Our goal here is a minimum direct gap of 0.33 eV for GaAlAs2 (C222), within 0.02 eV. We vary the biaxial strain in the (010) plane and calculate each setting with LDA in VASP. The geometry comes from another method: we relax each crystal structure with PBE before computing anything else. The runs are limited to -1.5, 0, +1.5 and +3 %, and nothing in between.

Running first at 0 %, we get 0.75 eV.
We need a lower value but can't tell the direction from one run, so we check -1.5 %. It gives 0.82 eV.
That moves the value the wrong way, so we try +1.5 % on the opposite side and get 0.54 eV.
If we draw a straight line through the last two points, it reaches the target near +3.8 %. We run the closest available setting, +3 %, and get 0.34 eV.
We are within the tolerance now, so we can stop. In total it takes four runs.